Calculations with PBEsol in VASP are used to answer one question: at which biaxial strain in the (0001) plane does CsHgAs3O6 (R3) reach a minimum direct gap of 1.73 eV, within 0.01 eV? The available settings are limited to -1, 0, +1 and +2 %. Other settings cannot be computed.

The first run, at -1 %, gives 1.87 eV. The first setting tried was the outermost one available. The value it produced was too high. Only one direction is left open. The next run uses +1 % and returns 1.75 eV.

That step brought us closer but did not reach the target. We go on to +2 % and obtain 1.70 eV. The search ends without a match. The results for +1 % and +2 % bracket 1.73 eV, yet neither falls within the tolerance. We keep +1 % as the closest, at 1.75 eV. A linear estimate places the target near +1.4 %.